At which shear strain between [11-20] and [1-100] does the minimum optical phonon frequency of Li2MoGeO6 (R-3) come to 102.28 cm⁻¹, within 0.40 cm⁻¹? We answer this with calculations using PBEsol in VASP. We restrict the calculations to the settings 0, +1.5, +3 and +4.5 %, since the setup admits no others.

We start at 0 % and obtain 110.98 cm⁻¹. The first run uses the outermost setting and returns a value that is too high, so every remaining candidate lies on one side of it. The next run uses +3 % and gives 107.79 cm⁻¹. The last step goes the right way but not far enough, so we continue to +4.5 %. It gives 102.54 cm⁻¹. This lies within the tolerance, and the search ends after three runs.